Among 12 crystals that contain tellurium, the aim is to find a crystal with a volume per atom of 30.1 Å³, within 0.6 Å³. Each candidate is calculated in turn, using PBE+D3(BJ) in VASP 6.6.1. For all candidates the mean atomic mass is known in advance, as the following table shows.

| candidate | structure | mean atomic mass (u) |
|---|---|---|
| SnSb2Te2Se2 | R3m | 110.77 |
| InSb3Te3Se3 | R3m | 109.98 |
| YBiTe2 | P3m1 | 138.27 |
| VMoTeS3 | Pm | 61.78 |
| Pt3TeSe5 | Cm | 123.08 |
| VWTeS3 | P3m1 | 76.43 |
| Bi4AsTe4I | C2/m | 154.81 |
| SnTeS | Pm | 92.79 |
| AlSbTe2Se | R3m | 96.58 |
| CaTe | rock salt | 83.84 |
| InTlTe3 | R3m | 140.40 |
| GaInTeSe | P-3m1 | 97.78 |

Earlier results for crystals that contain tellurium indicate that a higher mean atomic mass mostly goes with a larger volume per atom, and the workflow uses this to choose among the candidates.

For SnTeS, the first crystal calculated, the volume per atom is 26.4 Å³.

The result falls short of the target, so the search moves to SnSb2Te2Se2, whose mean atomic mass of 110.77 u is higher. It gives 28.9 Å³.

From the last two points, a linear estimate suggests a mean atomic mass of roughly 119.40 u. The candidate nearest to this is Pt3TeSe5, with 123.08 u, and its result is 20.5 Å³.

The result for Pt3TeSe5 moved away from the target, against the rule of thumb, which shows that mean atomic mass is not all that matters. The search continues. With the last result too low, Bi4AsTe4I is chosen next for its higher mean atomic mass of 154.81 u. Its calculation gives 32.9 Å³.

A straight line through the last two results puts the target at a mean atomic mass of about 147.65 u. Of the remaining candidates, InTlTe3 comes closest with 140.40 u, and it gives 30.5 Å³.

This crystal is therefore the one the search was looking for, and the search ends after five runs.